We search 8 crystals of space group P-3m1 that contain germanium for a lattice parameter a of 6.054 Å within 0.010 Å, running LAK in VASP 6.6.1 for one candidate after another.

Known values of the mean atomic mass for the candidates:

| candidate | mean atomic mass (u) |
|---|---|
| CaAl2Ge2 | 47.9 |
| SrAl2Ge2 | 57.4 |
| SiGe | 50.4 |
| Ni2RuGe6 | 72.7 |
| YAl2Ge2 | 57.6 |
| Rb2PtGe2 | 102.3 |
| Si5Ge | 35.5 |
| SiGe2 | 57.8 |

Among crystals of space group P-3m1 that contain germanium, a higher mean atomic mass has mostly gone with a larger lattice parameter a in earlier results. The search uses this to pick candidates.

For Ni2RuGe6, the first candidate, the calculated lattice parameter a is 4.123 Å. The result is below the target. We move to a higher mean atomic mass and try Rb2PtGe2 (102.3 u), which gives 6.053 Å. It is the crystal that was looked for, found after two runs.